Screening indium vacancies in crystals that contain antimony for a target defect formation energy

Which of 14 indium vacancies in crystals that contain antimony has a defect formation energy within 0.1 eV of 1.0 eV? Candidates are calculated one by one with MACE-MPA-0 in MACE 0.3.16. Earlier calculations provide the maximum shift of a host atom of all candidates. They are collected in the table below.

| candidate | crystal structure | defect | max. shift of a host atom (Å) |
|---|---|---|---|
| In5Sb2AsP2 | Cm | In vacancy (site 2 of 5), cell of 29 atoms | 2.328 |
| GaIn4Sb3As2 | Cm | In vacancy (site 4 of 4), cell of 29 atoms | 0.509 |
| AlInSbAs | P3m1 | In vacancy, cell of 35 atoms | 0.279 |
| InSb | wurtzite | In vacancy, cell of 35 atoms | 0.384 |
| Al3InSb4 | P-43m | In vacancy, cell of 31 atoms | 0.328 |
| In6SbAsP4 | Pm | In vacancy (site 1 of 6), cell of 23 atoms | 0.214 |
| In4SbAs2P | Pmm2 | In vacancy (next to 2 As and 2 P), cell of 31 atoms | 0.317 |
| GaIn3Sb2As2 | P-4m2 | In vacancy (next to 4 As), cell of 31 atoms | 0.296 |
| GaIn2Sb3 | P3m1 | In vacancy (site 1 of 2), cell of 23 atoms | 0.359 |
| Hf2InPt2Sb | I-42d | In vacancy, cell of 23 atoms | 0.064 |
| In4Sb3As | R3m | In vacancy (site 4 of 4), cell of 31 atoms | 0.363 |
| In5SbAs3P | Cm | In vacancy (site 4 of 5), cell of 29 atoms | 0.478 |
| GaInSbAs | R3m | In vacancy, cell of 27 atoms | 0.324 |
| GaIn5Sb2P4 | C222 | In vacancy (site 1 of 3), cell of 23 atoms | 0.464 |

The candidates are indium vacancies in crystals that contain antimony. For such indium vacancies in crystals that contain antimony, earlier results link a larger maximum shift of a host atom with a lower defect formation energy in most cases. The choice relies on this link.

Starting with the In vacancy in GaIn3Sb2As2, the result is 2.0 eV. The result is too high, so the next candidate has a larger maximum shift of a host atom: the In vacancy in GaIn4Sb3As2, at 0.509 Å. It gives 1.1 eV. This crystal meets the target, which ends the search.